For YPt3 (Cu3Au type), the biaxial strain in the (001) plane is varied until the Fermi velocity reaches 3.971 ×10⁵ m/s within 0.006 ×10⁵ m/s. Each run is a PBEsol calculation in the unnamed plane-wave code. No values are stored for settings other than -1, 0, +1 and +2 %.

A first calculation at 0 % yields 4.065 ×10⁵ m/s.

This is too high, and one run does not show which way to go, so a second run follows at +2 %. It gives 3.973 ×10⁵ m/s. This is within the tolerance, so the search ends here.